Which of 12 crystals that contain aluminium has a band gap of 0.96 eV, within 0.10 eV? To answer this, the band gap of one candidate after another is calculated with LDA in Quantum ESPRESSO. All crystals were first relaxed with PBEsol, and the calculations were then performed on the relaxed structures.

The mean atomic mass of each candidate is known beforehand and appears in the table below.

| candidate | structure | mean atomic mass (u) |
|---|---|---|
| AlAg3 | Pmmn | 87.6 |
| AlGa3SbPN2 | Cm | 52.1 |
| Al2BN3 | P3m1 | 17.8 |
| AlGa4As4P | I-4m2 | 63.7 |
| TaNbAl4Ni2 | Cm | 62.4 |
| AlNi3C | Pm-3m | 43.0 |
| AlBAsN | R3m | 31.7 |
| AlIn5N6 | Cm | 57.1 |
| AlGa2N3 | Imm2 | 34.7 |
| Al3AsP2 | Imm2 | 36.3 |
| MnAl4FeMo6 | I4mm | 66.2 |
| Ti3Al6Ni2W | P2/m | 50.6 |

In earlier results for crystals that contain aluminium, candidates with a higher mean atomic mass have mostly had a smaller band gap. This is used here to narrow the choice.

The first calculation, for MnAl4FeMo6, yields a band gap of 0.00 eV.

The value is below the target. The next candidate therefore has a lower mean atomic mass: Ti3Al6Ni2W, at 50.6 u, gives 0.00 eV.

Since the last result is too low, AlGa2N3 is chosen next for its lower mean atomic mass of 34.7 u. The calculation gives 2.49 eV.

Joining the last two results with a straight line points to a mean atomic mass of about 44.5 u. Among those still untried, AlNi3C (43.0 u) is nearest, and its result is 0.00 eV.

A straight line through the last two results puts the target at a mean atomic mass of about 39.8 u. Of the candidates left, Al3AsP2 (36.3 u) comes nearest, and it gave 1.36 eV.

In total the search used five runs. By the results obtained and the rule that steered the choice of candidates, the crystal being sought should have a mean atomic mass somewhere between 36.3 u and 43.0 u. Since none of the remaining candidates lies in this range, the search ends without finding one. Among the results, Al3AsP2 came closest with 1.36 eV.